Finding a crystal with a given formation energy among crystals of space group P1

The task is to find, among 10 crystals of space group P1, one whose formation energy equals −0.38 eV/atom within 0.07 eV/atom. Calculations with MACE-MPA-0 in MACE are done one candidate at a time. Each candidate's mean nearest-neighbour distance is available from earlier calculations. These values appear in the table that follows.

<table>
<tr><th>candidate</th><th>mean nearest-neighbour distance (Å)</th></tr>
<tr><td>MgZnCd2O4</td><td>2.05</td></tr>
<tr><td>AlGa2In3As6</td><td>2.53</td></tr>
<tr><td>Si22SnC</td><td>2.28</td></tr>
<tr><td>Al5Sb2AsP2</td><td>2.45</td></tr>
<tr><td>Ta4Nb2CN2</td><td>2.17</td></tr>
<tr><td>ZrHf3O8</td><td>2.08</td></tr>
<tr><td>Mg3Zn2CdO6</td><td>2.00</td></tr>
<tr><td>Al3GaIn2N6</td><td>1.95</td></tr>
<tr><td>Ga2Ag2SeS3</td><td>2.36</td></tr>
<tr><td>K8TiPbO8</td><td>2.29</td></tr>
</table>

Earlier results suggest a rule that holds for crystals of space group P1. Where the mean nearest-neighbour distance is larger, the formation energy is mostly higher as well. We follow this rule in choosing candidates. The first candidate is AlGa2In3As6. Its formation energy comes out as −0.30 eV/atom. The result lies above the target. We therefore turn to a crystal with a smaller mean nearest-neighbour distance: Al5Sb2AsP2, at 2.45 Å. Its value is −0.38 eV/atom. With this result the target is met. The search ends here.